Using PBEsol in Quantum ESPRESSO, we search for the pressure at which the shear modulus of Al4C3 (R-3m) equals 126.70 GPa within 0.60 GPa. Runs are possible only at 0, 4, 8, 12 and 16 GPa.

We start at 8 GPa and obtain 121.60 GPa. The value is too low, but a single run cannot tell which way to move. At 0 GPa we get 114.25 GPa. By a straight line through the last two points, the target lies near 13.6 GPa. At 12 GPa, the closest available, the result is 124.49 GPa. A straight line through the last two runs reaches the target at about 14.6 GPa. The nearest available setting, 16 GPa, gives 126.99 GPa. The target, 126.70 GPa, is met within tolerance. Search complete.